## Biaxial strain in the (100) plane required for a given density of As2Se3 (C2/m)

At what biaxial strain in the (100) plane does the density of As2Se3 (C2/m) equal 5.08 g/cm³ to within 0.01 g/cm³? This is determined by MACE-MPA-0+D3(BJ) calculations in MACE 0.3.16. The set of permitted settings is restricted to 0, +1.5, +3 and +4.5 %.

The search begins at 0 %, where the value obtained is 5.29 g/cm³.
The setting +3 % is chosen next, since the value so far is too high and stretching a crystal usually lowers its density. The calculation at +3 % gives 5.08 g/cm³.
The deviation from 5.08 g/cm³ is within the tolerance. The search is complete after two runs.